**Search over strain along [1-100] under uniaxial stress for a target uniaxial stress of SiTe2 (CdI2 type)**

Using Quantum ESPRESSO with rVV10, we change the strain along [1-100] under uniaxial stress for SiTe2 (CdI2 type) until its uniaxial stress lies within 0.100 GPa of -1.293 GPa. No setting other than -2.4, -1.2, +1.2 and +2.4 % can be run.

The first run, at -1.2 %, gives -0.721 GPa. The current result is too high. Because more stretching needs more tensile stress, the step goes to -2.4 %. It gives -1.244 GPa. Done: -2.4 % gives -1.244 GPa, within the tolerance.